Among 11 crystals of space group Pm, we look for one with a minimum direct gap of 1.417 eV ± 0.090 eV. Candidates are calculated one by one with PBEsol in Quantum ESPRESSO 7.5.

Earlier calculations give the formation energy of each candidate:

```
candidate      formation energy (eV/atom)
TaVO5                               −2.55
Zn4Se3S                             −0.69
NaLiHf4Bi2O12                       −2.74
Y2Al3Ga3N8                          −1.06
B6Sb2AsP3                            0.00
ScAl3B4N8                           −1.08
HfTi2GeO8                           −2.80
Ba3CdF8                             −3.45
MgZnGa2In2O8                        −1.90
Ga2InBN4                            −0.36
Ti2SnPb3O9                          −2.06
```

Among crystals of space group Pm, a higher formation energy has mostly gone with a smaller minimum direct gap in earlier results, and the search uses this.

The first calculation, for Ti2SnPb3O9, gives a minimum direct gap of 2.225 eV. The result lies above the target. A crystal with a higher formation energy comes next, ScAl3B4N8 (−1.08 eV/atom), and gives 2.268 eV. Contrary to what its formation energy suggests, the value for ScAl3B4N8 moved away from the target. Factors other than the formation energy matter, and the search goes on. To bring the value down, the next choice has a higher formation energy: Ga2InBN4, with −0.36 eV/atom, giving 1.293 eV. A straight line through the last two results puts the target at a formation energy of about −0.45 eV/atom. Of the remaining candidates, Zn4Se3S comes nearest (−0.69 eV/atom) and gives 1.369 eV. The result meets the target, so this crystal ends the search.